This search goes through 11 crystals of space group Pm-3m looking for a volume per atom of 28.954 Å³ within 0.900 Å³. The volume per atom of each candidate comes from a separate PET-MAD-S 1.6 calculation in UPET 0.3.1.

For every candidate the mean atomic mass is known in advance, as shown here.

```
candidate	mean atomic mass (u)
Te	127.6
Sc3SnB	52.9
Y4PSe3	77.9
Cs3KCl4	72.5
LuY3N4	62.2
Na3BrO	33.0
Ge	72.6
Ti3WC4	46.9
La4MgIn3Ag8	111.7
Mg3SbH3	28.2
KB6	14.9
```

For crystals of space group Pm-3m, earlier calculations suggest that mean atomic mass and volume per atom tend to rise together. The choice of the next candidate follows this trend. The first candidate is KB6, and its volume per atom comes out at 10.679 Å³. Since we fell short, the next choice is La4MgIn3Ag8, with a higher mean atomic mass of 111.7 u. Its result is 23.395 Å³. Below target. Going to a higher mean atomic mass, we calculate Te (127.6 u) and get 32.430 Å³. This is where the search stops. Judging by the results and the guiding rule, a matching crystal would have a mean atomic mass somewhere between 111.7 u and 127.6 u. Among the candidates not yet tried, none lies there. The closest result so far is 32.430 Å³, for Te.